Among 10 crystals that contain zirconium, one with a maximum zone-centre phonon frequency without LO shift of 288 cm⁻¹, within 20 cm⁻¹, is sought. Candidates are calculated one at a time with rev-vdW-DF2 in CP2K. The table below lists the volume per atom of every candidate, taken from earlier calculations.

```
candidate         volume per atom (Å³)
ZrAg (P4/nmm)                    20.02
Zr2Se3S (P3m1)                   24.64
ZrHfC2 (P4/mmm)                  12.74
ZrHfO4 (P-4m2)                   11.10
ZrC (rock salt)                  12.89
ZrSeS (P3m1)                     24.00
ZrHfO4 (I-4m2)                   14.22
ZrTeSe (P6_3mc)                  28.59
ZrHfSe4 (I-4m2)                  26.02
ZrSnSe2S2 (P2/m)                 24.79
```

The choice is guided by earlier results for crystals that contain zirconium, in which the maximum zone-centre phonon frequency without LO shift is mostly lower where the volume per atom is larger.

Starting with ZrHfO4 (P-4m2), the result is 665 cm⁻¹.

Since the result is too high, ZrSnSe2S2 is taken next, with its larger volume per atom of 24.79 Å³. It gives 297 cm⁻¹.

The crystal sought is thus found, its value meeting the target of 288 cm⁻¹ within the tolerance.